This workflow looks for the pressure that brings the lattice parameter c of Al4GaP5 (Imm2) to 5.5298 Å, with a tolerance of 0.0020 Å. The calculations use GFN1-xTB in tblite 0.8.0. Calculations are possible at 0, 0.5, 1 and 1.5 GPa. Settings in between these values are not covered.

The search starts at 0 GPa, where the result is 5.5698 Å.

The next setting follows from the fact that pressure usually shortens the lattice parameters. Since the value so far is too high, the run is made at 1 GPa, and the result is 5.5432 Å.

From the last two runs, a linear estimate puts the target at about 1.50 GPa. The run is made at 1.5 GPa, the nearest available setting, and gives 5.5308 Å.

With this result inside the tolerance, the workflow stops, having used three runs in total.